### Required pressure for a given density of TiC (rock salt)

The question is at which pressure the density of TiC (rock salt) reaches 5.06 g/cm³, within 0.01 g/cm³. I answer it with PBEsol calculations in GPAW 26.7.0. The settings open to me are 0, 2.5, 5 and 10 GPa. Nothing in between can be run.

At 0 GPa the result is 5.01 g/cm³.

The value so far is too low. Since pressure raises the density, I moved to 2.5 GPa, which gave 5.06 g/cm³. This is close enough to the target of 5.06 g/cm³, and the search ends after two runs.